# Finding the biaxial strain in the (001) plane that gives AlGa4InAs6 (Cm) a chosen maximum zone-centre phonon frequency without LO shift

Calculations with MACE-MPA-0, run in MACE, can tell us at which biaxial strain in the (001) plane the maximum zone-centre phonon frequency without LO shift of AlGa4InAs6 (Cm) comes to 318 cm⁻¹, within a tolerance of 1 cm⁻¹. Only the following settings can be computed: 0, +1.2, +2.4 and +3.6 %.

The first run, at 0 %, gives 325 cm⁻¹. The first run already used a setting at one end of the available range, and its result came out too high. That leaves only settings on one side to try, so the next run uses +2.4 %. It gives 317 cm⁻¹. The target of 318 cm⁻¹ has now been reached closely enough, and the search finishes after two runs.